## Selection of a crystal by band gap on the k-point mesh among crystals that contain manganese

Which of 13 crystals that contain manganese has a band gap on the k-point mesh of 4.09 eV within 0.20 eV? Candidates are calculated one after the other with PBE+U in VASP 6.6.1. A gap below 0.1 eV counts as zero. Values of formation energy for each candidate, from earlier calculations, are listed below.

\begin{tabular}{lr}
\hline
candidate & formation energy (eV/atom) \\
\hline
La2MnPtO6 (P2\_1/c) & -2.720 \\
Mn2Cu3SbO6 (C2/m) & -1.523 \\
Ca2MnNiO5 (Ima2) & -2.362 \\
MnCoNi4O8 (F-43m) & -1.252 \\
LiTaMnO4 (P4\_322) & -2.826 \\
VMn3GeO7 (P6\_3) & -2.160 \\
K3MnB2O6 (Pnnm) & -2.373 \\
Na4MnAuO5 (Cmcm) & -1.560 \\
Na3Li5MnO6 (Cmc2\_1) & -1.856 \\
Nb6MnTl2O18 (P-3m1) & -2.707 \\
Ba3MnRe2O9 (P6\_3/mmc) & -2.592 \\
Pr2MnNiO6 (P2\_1/c) & -2.776 \\
RbZrMnF7 (Cmcm) & -3.622 \\
\hline
\end{tabular}

The selection uses a trend from earlier results for crystals that contain manganese: where the formation energy is higher, the band gap on the k-point mesh is mostly smaller.

Starting with Na4MnAuO5, the result is 0.64 eV. The result falls short of the target. The next candidate has a lower formation energy: RbZrMnF7 (-3.622 eV/atom), which gives 4.63 eV. Too high. Moving to a higher formation energy, the next run is LiTaMnO4 (formation energy -2.826 eV/atom), with a result of 3.51 eV. Search status: closed, no match. Expected formation energy of the wanted crystal: -3.622 eV/atom to -2.826 eV/atom, as inferred from the completed runs and the search rule. Untried candidates in this interval: none. Closest result: RbZrMnF7, with 4.63 eV.